Problem: 11 crystals that contain calcium are candidates for a band gap of 0.961 eV, within 0.100 eV. We calculate them one by one with rSCAN in VASP 6.6.1. The geometries come from an earlier relaxation with another method, PBEsol. Each candidate's mean atomic mass is available from the start:

\begin{tabular}{lrr}
\hline
candidate & structure & mean atomic mass (u) \\
\hline
Ca2ZrTiO6 & Fm-3m & 31.5 \\
CaFeF4 & I4/mcm & 28.7 \\
Ca12SiGe3O4 & Pmm2 & 39.5 \\
CaZnC2O6 & R-3 & 22.5 \\
Ca6SiGeO2 & Imm2 & 37.3 \\
CaZn3O4 & Cm & 37.5 \\
SrCaNi4As4 & C2/m & 66.2 \\
CaAuAs & P6\_3/mmc & 104.0 \\
Ca3TaAs2C & P-6m2 & 66.1 \\
Ca3Y3Sn2 & Pmmm & 78.0 \\
SrCaHfRuO6 & I-4 & 50.3 \\
\hline
\end{tabular}

Earlier results for crystals that contain calcium show mean atomic mass and band gap mostly moving in opposite directions: a higher mean atomic mass, a smaller band gap. The next candidate is chosen accordingly.

The search begins with SrCaNi4As4, giving 0.000 eV. To bring the value up, we choose a lower mean atomic mass. Ca12SiGe3O4 has 39.5 u and gives 0.323 eV. The result is below the target, so we move to a lower mean atomic mass and take CaFeF4, at 28.7 u. Result: 1.006 eV. Its value matches 0.961 eV within the tolerance, so this is the crystal looked for.